## Adjusting strain along [1-100] under uniaxial stress to set the minimum direct gap of HfSiC2 (P3m1)

The question was at which strain along [1-100] under uniaxial stress the minimum direct gap of HfSiC2 (P3m1) reached 1.592 eV, within 0.020 eV. It was answered with PBEsol calculations in GPAW. Runs were available for 0, +1, +2 and +3 %, and only for these.

Starting at 0 %, the calculation returned 1.277 eV. Next came +1 %, which gave 1.383 eV. It was chosen because the first run, made at an extreme setting, had given a value that was too low, leaving settings on one side only. The straight line through the last two points crossed the target at about +3.0 %. At +3 %, the nearest setting, the result was 1.590 eV. With this the target of 1.592 eV was met within the tolerance, and the search stopped.